I look for a maximum zone-centre phonon frequency without LO shift of 735 cm⁻¹, within 20 cm⁻¹, among 16 crystals that contain tellurium. The calculations are done with PBE in Quantum ESPRESSO 7.5, one crystal at a time. The table below lists the mean atomic mass of each candidate, which is already known.

```
candidate,structure,mean atomic mass (u)
Rb2TeF6,Fm-3m,45.84
Hg5Te3Se2,C2,154.37
MgCd2Te3,P3m1,105.32
MgZnHgTe3,P3m1,112.18
Mg2Cd2TeSe3,Pmm2,79.74
ZnBeTeSe,P3m1,70.24
InTe,rock salt,121.21
SrLi3GaTe4,P-43m,76.51
TeO2,P4_32_12,53.20
ZnHg2Te3,C2,141.56
Be2TeS,P-4m2,44.42
Al2CdTe4,spinel,96.68
TeO3,R-3c,43.90
SrLi3InTe4,P-43m,81.52
Na2Te,antifluorite,57.86
AgInTe2,P-4m2,119.47
```

Within crystals that contain tellurium, earlier results point to a trend: the mean atomic mass and the maximum zone-centre phonon frequency without LO shift mostly move in opposite directions. I choose the next candidate with this in mind.

The first candidate is ZnBeTeSe. It gives 494 cm⁻¹. The result is too low. The next candidate should have a lower mean atomic mass, so I take TeO3, with 43.90 u, and obtain 735 cm⁻¹. This is close enough to the target of 735 cm⁻¹, so I stop here with this crystal after two runs.